Locating the thickness of a film with (0001) faces at which Li3Bi (P6_3/mmc) reached the desired mean nearest-neighbour distance

The search concerned Li3Bi (P6_3/mmc): at which thickness of a film with (0001) faces would its mean nearest-neighbour distance be 2.674 Å, within 0.004 Å? It was carried out with PBE in GPAW 26.7.0. No settings other than 4.3, 8.5, 12.8 and 17 Å could be used for the runs.

A first run was made at 17 Å. It gave 2.748 Å.

The first run used the extreme setting at one end of the available range, and its value was already too high. Only settings on one side of it could therefore bring the value down, and the next run used 8.5 Å, which gave 2.728 Å.

The change had been in the right direction but too small. A run further on, at 4.3 Å, gave 2.676 Å.

Since the value was within the tolerance, the search concluded, having required three runs in all.